The task is to find a strain along [1-100] under uniaxial stress for ReMoSe2S2 (P-6m2). At that strain along [1-100] under uniaxial stress, the transverse strain should be 0.223 %, within 0.020 %. Calculations with PBE+D3(BJ) in the unnamed code answer this. The settings at which a calculation may be performed are restricted to -1, -0.5, +0.5 and +1 %.

A first calculation at +0.5 % gives -0.111 %.

So far the result was too low. It is known that a crystal that is stretched in one direction usually shrinks across it. That pointed to -1 % as the next setting. The run gave 0.214 %.

The target is met within the tolerance. That ends the search after two runs.